For Si2GeSnO8 (Immm), I look for the pressure at which the minimum direct gap comes to 4.75 eV, within 0.03 eV, using mBJ in VASP. I relaxed the crystal structures beforehand with PBEsol, a different method from the one behind these values. Keep in mind that the setup allows 0, 3, 6, 9 and 12 GPa and nothing else.

My first run is at 0 GPa. It gives 4.16 eV. A value below the target came from the very first run, which used an extreme setting. Only the settings on the opposite side are left, and 6 GPa is tried next, giving 4.46 eV. A straight line through the last two runs reaches the target at about 11.8 GPa. The nearest setting available is 12 GPa, and it gives 4.73 eV. That result is close enough to 4.75 eV, and the search ends after three runs.